At which biaxial strain in the (0001) plane does the density of Zn2AlInO5 (P6_3/mmc) come to 5.665 g/cm³, within 0.010 g/cm³? This is determined below with WC in SIESTA. The settings considered here are restricted to -1, 0, +1 and +2 %.

At +1 %, a value of 5.601 g/cm³ is obtained. It is known that stretching a crystal usually lowers its density. With the current value too low, the calculation was therefore repeated at -1 %, which yielded 5.732 g/cm³. A straight line through the last two runs reaches the target at about 0.0 %. The nearest available setting, 0 %, gives 5.664 g/cm³. The target is thus reached within the tolerance, and the search was completed after three runs.